### The biaxial strain in the (001) plane that gives Nd2BiO2 (I4/mmm) a chosen volume per atom

This entry finds the biaxial strain in the (001) plane at which the volume per atom of Nd2BiO2 (I4/mmm) reaches 21.256 Å³, within 0.030 Å³. Calculations with PBEsol in VASP supply each value. Runs are possible at -1, 0, +1 and +2 % only.

Starting at 0 %, the calculation gives 21.032 Å³. So far the result is too low, and stretching a crystal usually gives it more volume. The next run therefore uses +2 % and yields 21.459 Å³.

By a linear estimate from the last two runs, the target lies at about +1.0 %. At the nearest setting, +1 %, the result is 21.244 Å³. The value falls within the tolerance of the target, which ends the search.